# Search over biaxial strain in the (0001) plane for a wanted density of WSeS (P-6m2)

This workflow looks for the biaxial strain in the (0001) plane that brings the density of WSeS (P-6m2) to 9.630 g/cm³, allowing a deviation of 0.020 g/cm³, and answers the question with GFN1-xTB calculations in tblite. No runs can be made between the listed settings, which are -3, -2, -1 and 0 %.

A first calculation at 0 % yields 9.143 g/cm³. The latest result is too low. The next setting is taken from the side indicated by the fact that stretching a crystal usually lowers its density, so the search proceeds to -1 %, where the value is 9.296 g/cm³.

Drawing a straight line through the two most recent results puts the target near -3.2 %, so the next run uses the closest available setting, -3 %, and obtains 9.629 g/cm³. This meets the target within the allowed tolerance, and the search ends with three runs in total.